We want to find the biaxial strain in the (001) plane at which Al2GaP3 (Cc) has a volume per atom of 20.896 Å³, within 0.070 Å³. The runs are done with PET-MAD-S 1.6 in UPET. Keep in mind that calculations are available only at -1.5, 0, +1.5 and +3 %, so the answer has to be one of these settings.

A first run at 0 % gives 20.432 Å³. So far the result is too low. Recall that stretching a crystal usually gives it more volume. Following that, we try +3 % next and obtain 21.386 Å³. A linear estimate from the last two points puts the target near +1.5 %. We take the closest setting, +1.5 %, and obtain 20.899 Å³. This meets the target of 20.896 Å³ within the tolerance, so no further runs are needed.

All runs discussed so far are collected below in the order in which they were made.

| strain (%) | volume per atom (Å³) |
|---|---|
| 0 | 20.432 |
| 3 | 21.386 |
| 1.5 | 20.899 |